Finding the pressure at which Ti2Al3Co (P4mm) reaches a target lattice parameter a

To answer at which pressure the lattice parameter a of Ti2Al3Co (P4mm) reaches 2.8697 Å within 0.0020 Å, runs with WC in SIESTA are carried out. Only the settings 0, 2.5, 5 and 7.5 GPa were available for the runs.

First, 0 GPa is tried, giving 2.8930 Å.

It is known that pressure usually shortens the lattice parameters. With the present value too high, the next run therefore uses 2.5 GPa, which yields 2.8832 Å.

Linear estimation from the last two runs gives about 5.9 GPa. Of the available settings, 5 GPa lies nearest, and it yields 2.8703 Å.

Since this result is close enough to the target of 2.8697 Å, the search ends.